Screening crystals that contain arsenic for a wanted value of mean nearest-neighbour distance

I search 10 crystals that contain arsenic for a mean nearest-neighbour distance of 2.593 Å, allowing 0.030 Å. One candidate at a time, I compute the mean nearest-neighbour distance with revPBE in Quantum ESPRESSO. The table lists the mean atomic mass, which I already have for all candidates.

```
candidate    structure  mean atomic mass (u)
BAs        zinc blende                  42.9
GaInAs2          P-4m2                  83.6
Ga3SbAsP          P3m1                  72.8
MoAs            I4_1md                  85.4
B4AsN3           P-43m                  20.0
NiAs         NiAs type                  66.8
B2AsN            P-4m2                  27.6
Al3SbAsP          P3m1                  51.4
Ga2AsN            P3m1                  57.1
GaAs       zinc blende                  72.3
```

Among crystals that contain arsenic, a higher mean atomic mass has mostly gone with a larger mean nearest-neighbour distance in earlier results, and this guides my choice.

My first choice is BAs, which gives 2.094 Å. To bring the value up I need a higher mean atomic mass, so I calculate Ga3SbAsP (72.8 u) and find 2.484 Å. The straight line through the last two results crosses the target at a mean atomic mass of about 81.2 u. I therefore calculate GaInAs2 (83.6 u), which gives 2.573 Å. This crystal is the answer, and I need no further candidates.